The question is which strain along [0001] under uniaxial stress gives Si5Ge4C (R3m) a uniaxial stress of -3.8 GPa, allowing a deviation of 0.4 GPa. I answer it with VASP, at the PBEsol level. Calculations can be done at -2, -1, +1 and +2 % and at no other settings.

At +2 % the result is 3.8 GPa. Because more stretching needs more tensile stress, a value that is too high tells me which side to search. I choose -1 % and obtain -1.9 GPa. On a straight line through the last two runs the target lies at about -2.0 %, so I go to -2 %, the nearest setting on offer. It gives -3.9 GPa. This meets the target of -3.8 GPa within the tolerance, so no further run is needed.

All runs mentioned above appear in the following table in the order of their making.

| strain (%) | uniaxial stress (GPa) |
|---|---|
| 2 | 3.8 |
| -1 | -1.9 |
| -2 | -3.9 |